Goal: find which of 12 crystals that contain nickel comes to a formation energy of -0.2426 eV/atom, within 0.0300 eV/atom. I ran PBE in GPAW 26.7.0, one candidate after another.

I had the mean atomic mass for every candidate beforehand. Here it is:

\begin{tabular}{lrr}
\hline
candidate & structure & mean atomic mass (u) \\
\hline
Ni2PI & Pmn2\_1 & 68.81 \\
Co2NiRh & Pmm2 & 69.87 \\
Co2NiIr & P2\_1/m & 92.19 \\
MnFeCoNi & Pmmn & 57.10 \\
FeNiO2 & Fd-3m & 36.63 \\
CoNiSi2 & P4/mmm & 43.45 \\
Ni3Ag2PdSn2 & Pm & 91.96 \\
Co4NiPdPt2O8 & C2/m & 57.44 \\
Ni2Cu3 & Immm & 61.60 \\
V4Ni4Si3Sn & P-43m & 53.46 \\
CoNiSi4 & R-3m & 38.33 \\
NiPdSiGe & Pmn2\_1 & 66.46 \\
\hline
\end{tabular}

The choice follows a trend seen earlier among crystals that contain nickel, where a higher mean atomic mass mostly goes with a higher formation energy.

The search starts at MnFeCoNi, whose formation energy is 0.0686 eV/atom. Above the target, so I went to a lower mean atomic mass. CoNiSi4 (38.33 u) gives -0.4356 eV/atom. A straight line through the last two results puts the target at a mean atomic mass of about 45.51 u. The nearest candidate left is CoNiSi2 (43.45 u), and it gives -0.3323 eV/atom. Drawing a straight line through the last two results points to a mean atomic mass near 47.90 u. I ran V4Ni4Si3Sn, with 53.46 u, and got -0.2478 eV/atom. That matches the target of -0.2426 eV/atom within the tolerance, so this crystal is the one, found after four runs.